The question here is which pressure gives NiPtSiGe (Pm) a volume per atom of 13.8 Å³, within 0.1 Å³. We calculate the volume per atom with PBE, using VASP. For this question, the available settings are 0, 5, 10 and 15 GPa, and we cannot compute any values in between.

At 0 GPa, our first run yields 14.6 Å³. The current value is too high, and pressure lowers the volume per atom. The next setting is therefore 5 GPa. It returns 14.2 Å³. From a linear estimate based on the last two runs, we expect the target near 10.0 GPa. We run at 10 GPa, the closest available setting, and obtain 13.8 Å³. The result falls within the tolerance, so no further run is needed.